We search 10 crystals that contain barium for one with a mean nearest-neighbour distance of 2.110 Å to within 0.030 Å, computing each candidate in turn with PET-MAD-S 1.6 in UPET. For all candidates, the mean atomic mass is available beforehand:

| candidate | mean atomic mass (u) |
|---|---|
| Ba2GeO4 (I4/mmm) | 59 |
| BaAlGeH (P3m1) | 59 |
| BaSr2Nb3O9 (P4/mmm) | 49 |
| Ba2MgWO6 (Fm-3m) | 58 |
| BaSrO2 (P-6m2) | 64 |
| BaZn2P2 (I4/mmm) | 66 |
| BaP (P-6m2) | 84 |
| Ba2BrClF2 (P4mm) | 71 |
| Ba2SbI (P4/mmm) | 131 |
| Ba2Ti2N3F3 (Cm) | 47 |

The choice of the next candidate follows a trend seen in earlier results for crystals that contain barium: a higher mean atomic mass mostly accompanies a larger mean nearest-neighbour distance.

We start with BaSr2Nb3O9, which gives 2.188 Å.

The value is too high. Next comes Ba2Ti2N3F3, with a lower mean atomic mass of 47 u, giving 2.111 Å.

This crystal meets the target of 2.110 Å within the tolerance, so the search stops here.